The aim was to find which of 13 single layers that contain sulfur had an electron affinity of 4.606 eV, within 0.060 eV. The electron affinity was calculated with PBEsol in VASP 6.6.1 for one candidate at a time. For each candidate, the band gap obtained in earlier calculations is listed in the table that follows.

```json
[
  {"candidate": "BiSb3Se2S4", "band gap (eV)": 0.7},
  {"candidate": "HgPSeS2", "band gap (eV)": 1.7},
  {"candidate": "Bi6Te6SeS2", "band gap (eV)": 0.9},
  {"candidate": "HfSn3Se3S5", "band gap (eV)": 0.4},
  {"candidate": "Zr2HfTiS8", "band gap (eV)": 0.6},
  {"candidate": "In2Ge2S5", "band gap (eV)": 0.6},
  {"candidate": "TaNbSe2S2I4", "band gap (eV)": 1.4},
  {"candidate": "TiS3", "band gap (eV)": 0.2},
  {"candidate": "CrCoS2Br2", "band gap (eV)": 0.0},
  {"candidate": "BiPS3", "band gap (eV)": 0.7},
  {"candidate": "ZrTi2S6", "band gap (eV)": 0.2},
  {"candidate": "Hf2Sn2Se5S3", "band gap (eV)": 0.8},
  {"candidate": "Bi4Sb2Te6S3", "band gap (eV)": 0.7}
]
```

Among single layers that contain sulfur, a larger band gap had been found mostly to go with a smaller electron affinity in earlier results. The search made use of this trend. Starting with BiPS3, the calculation gave 4.875 eV. Being too high, the result led to the choice of Bi6Te6SeS2, a crystal with a larger band gap of 0.9 eV, which yielded 4.571 eV. With this result the search was complete, as the crystal met the target.